At which share of Pb replaced by Sn does the lattice parameter a of CsPbBr3 (cubic perovskite) reach 5.862 Å, within 0.005 Å? Calculations with PET-OMat-S+D3(BJ) in UPET answer this. Sampling is restricted to 0, 25, 50, 75 and 100 %, with nothing in between.

The search begins at 0 %, with a result of 5.927 Å. Too high: that was the outcome of the first run, made at the end of the available range. With the search now confined to one side, 50 % is tried next and gives 5.876 Å. By a linear estimate, the target lies at about 64 %. Running at the nearest setting, 75 %, yields 5.850 Å. Closest to the target of 5.862 Å is 75 %, at 5.850 Å, but it still lies outside the tolerance, as does the other neighbouring setting. The two settings, 50 % and 75 %, bracket the target. A straight line between their results meets it at about 63 %.

For reference, every run from the steps above is collected here, in order.

```
share replaced (%)  a (Å)
0                   5.927
50                  5.876
75                  5.850
```